## Adjusting the pressure to set the volume per atom of Ti3Al (P6_3/mmc)

In this section, the pressure was sought at which the volume per atom of Ti3Al (P6_3/mmc) reached 14.68 Å³ to within 0.10 Å³. The runs were made with PBE in the unnamed plane-wave code. No settings other than -2, -1, 0, 4.2, 9, 15, 18, 30, 45 and 60 GPa could be used for the runs.

Starting at 0 GPa, the calculation gave 16.69 Å³. The value obtained so far was too high. Since pressure lowers the volume per atom, the next run used 15 GPa, which gave 14.99 Å³. A straight line through the last two runs reached the target at about 17.7 GPa. The nearest available setting was 18 GPa, which gave 14.73 Å³. With this value inside the tolerance, the search was complete after three runs.